The task is to find, among 14 crystals of four elements, a crystal with a maximum zone-centre phonon frequency without LO shift of 554.7 cm⁻¹, within 30.0 cm⁻¹. Candidates are calculated one at a time with MACE-MPA-0 in MACE 0.3.16.

The candidates and their known mean atomic mass are as follows.

```
candidate   structure  mean atomic mass (u)
ZrTeH2O6          R-3                  31.7
ErTlTeSe          R3m                 144.6
YScAl2O6       P4/mmm                  28.4
MgZnGe2O6          Cm                  33.1
Rb2MnAuCl6      P-3m1                  63.6
ZrHf3Nb2N6      P-3m1                  74.7
HfWSiC            R3m                 100.6
Ag2WSnS6           R3                  71.1
ZrTaV2Si4        Pmmm                  60.8
Al7Ni3WMo        P312                  53.7
K2HfPbO4        P-3m1                  66.0
MgZnGeO3         P3m1                  35.1
CaRu2SnO6         R32                  45.7
ZnPbTeS           R3m                 108.1
```

In earlier results for crystals of four elements, the maximum zone-centre phonon frequency without LO shift is mostly lower when the mean atomic mass is higher. This relation is used to select the next candidate.

The first candidate is ZrTaV2Si4, with a calculated maximum zone-centre phonon frequency without LO shift of 362.8 cm⁻¹.

Since the value falls short of the target, a crystal with a lower mean atomic mass is chosen next. This is MgZnGeO3, at 35.1 u, which gives 561.0 cm⁻¹.

This crystal therefore meets the criterion, and the search stops after two runs.